Finding a crystal with a chosen minimum direct gap among crystals of two elements

Target: minimum direct gap of 3.33 eV ± 0.20 eV among 12 crystals of two elements. Candidates are calculated one by one with HSE06@PBE in GPAW 26.7.0. Structures were relaxed beforehand with r2SCAN+D3(BJ). The mean atomic mass is already known for every candidate:

| candidate | mean atomic mass (u) |
|---|---|
| SnS2 (CdI2 type) | 60.94 |
| AuCl3 (P2_1/c) | 75.83 |
| InS (R3m) | 73.44 |
| SiP2 (Pbam) | 30.01 |
| HfS3 (P2_1/m) | 68.67 |
| Bi2Te3 (R-3m) | 160.15 |
| MgI2 (CdI2 type) | 92.70 |
| SeI2 (rutile) | 110.92 |
| MoS2 (R3m) | 53.36 |
| InTe (P6_3/mmc) | 121.21 |
| AsCl3 (P2_12_12_1) | 45.32 |
| BeCl2 (fluorite) | 26.64 |

Earlier results for crystals of two elements show that those with a higher mean atomic mass mostly have a smaller minimum direct gap. This guides the choice of the next candidate. Starting with SiP2: 1.83 eV. Too low, so a crystal with a lower mean atomic mass is next: BeCl2 (mean atomic mass 26.64 u). It gives 3.21 eV. This crystal meets the target within the tolerance. The search stops here.